We look for a crystal with a Young's modulus of 62.66 GPa, allowing 7.00 GPa. There are 12 candidates, all crystals that contain gallium. The calculations use PET-OMat-S in UPET 0.3.1, one candidate at a time.

The formation energy of every candidate is known from earlier calculations. Here they are.

| candidate | structure | formation energy (eV/atom) |
|---|---|---|
| Ga2InBSb4 | P3m1 | 0.17 |
| Al2GaIn3N6 | P31m | -0.45 |
| GaAs | zinc blende | -0.33 |
| AlGa3In2SbAs5 | Cm | -0.24 |
| GaIn3SbAs3 | R3m | -0.22 |
| AlGa2InSb4 | Pm | -0.12 |
| AlGa2Sb2P | I-4m2 | -0.18 |
| Ga2InN3 | Imm2 | -0.30 |
| AlGa2In3Sb6 | P3m1 | -0.11 |
| Al2GaBN4 | Ama2 | -1.00 |
| Al2GaIn2N5 | R3m | -0.57 |
| GaTlBi2 | P3m1 | 0.15 |

Among crystals that contain gallium, earlier results link formation energy and Young's modulus. A higher formation energy mostly means a lower Young's modulus. We pick candidates on that basis. The calculation for AlGa2Sb2P comes first. It gives a Young's modulus of 80.65 GPa. That is too high. So a crystal with a higher formation energy is next: AlGa2InSb4, with -0.12 eV/atom. It gives 59.93 GPa. This crystal fits. The search stops here.